**Searching crystals of space group F-43m for a given minimum direct gap**

I look among 10 crystals of space group F-43m for one with a minimum direct gap of 4.63 eV, within 0.10 eV. Each candidate is calculated separately with WC in GPAW. The crystal structures come from an earlier relaxation with PBEsol.

The following table gives the known mean atomic mass of every candidate.

```
candidate  mean atomic mass (u)
MgSc4ZnS8                    38
Mg4SiPbO8                    33
Mg4SiGeO8                    23
ZnIn4CdO8                    55
Mg4ZrSnO8                    31
ZnCdRh4O8                    51
Ga2AsP                       61
ZnGa4CdO8                    42
Mg4TiSiO8                    22
Mg4SiSnO8                    27
```

In earlier results for crystals of space group F-43m, the mean atomic mass and the minimum direct gap mostly move in opposite directions: a higher mean atomic mass usually means a smaller minimum direct gap. I let this guide the search.

1. Starting with Mg4ZrSnO8, I find 2.59 eV.
2. I need a higher value, so I go to a crystal with a lower mean atomic mass. For Mg4TiSiO8, with 22 u, I get 4.60 eV.

It matches the target of 4.63 eV within the tolerance, so this is the crystal I was looking for.